# Looking through antimony-doped crystals for a given substitution energy

Which of these 15 antimony-doped crystals has a substitution energy of 1.39 eV, within 0.10 eV? We find out by running PBEsol in the unnamed plane-wave code on one candidate at a time.

We know the change in volume per atom of every candidate from earlier calculations. The table shows them.

| candidate | crystal structure | defect | change in volume (%) |
|---|---|---|---|
| Zn5TeSe2S2 | Imm2 | Sb-doped, cell of 30 atoms | 1.5 |
| AlN | zinc blende | Sb-doped, cell of 54 atoms | 2.3 |
| OsAs2 | Pnnm | Sb-doped, cell of 24 atoms | 1.6 |
| ZnS | P6_3mc | Sb-doped, cell of 32 atoms | 2.4 |
| KMgScN2 | P-4m2 | Sb-doped, cell of 40 atoms | 4.2 |
| Si2GeC | P3m1 | Sb-doped, cell of 36 atoms | 1.6 |
| Hf2Ge | I4/mcm | Sb-doped, cell of 24 atoms | 1.7 |
| Hf5Ge3 | P6_3/mcm | Sb-doped, cell of 32 atoms | 1.2 |
| In4Te3 | R-3m | Sb-doped, cell of 28 atoms | 0.8 |
| Cd5HgS6 | P3m1 | Sb-doped, cell of 36 atoms | 1.7 |
| Y2Al3SiSn | Cm | Sb-doped, cell of 28 atoms | 0.0 |
| Si3Ge3Sn2 | Cm | Sb-doped, cell of 32 atoms | 1.7 |
| Ca3GeO | Imma | Sb-doped, cell of 30 atoms | 0.6 |
| ScIn3S6 | R3 | Sb-doped, cell of 30 atoms | 2.6 |
| AlRu | CsCl type | Sb-doped, cell of 32 atoms | 2.1 |

We lean on a trend from earlier results. In antimony-doped crystals, the ones with a larger change in volume per atom mostly show a higher substitution energy, and that tells us where to look.

We start with Sb-doped ScIn3S6, and its substitution energy comes out at 2.51 eV.

That is too high, so we pick a crystal with a smaller change in volume per atom: Sb-doped AlRu, at 2.1 %, which gives 1.46 eV.

This crystal fits 1.39 eV, and the search ends here after two runs.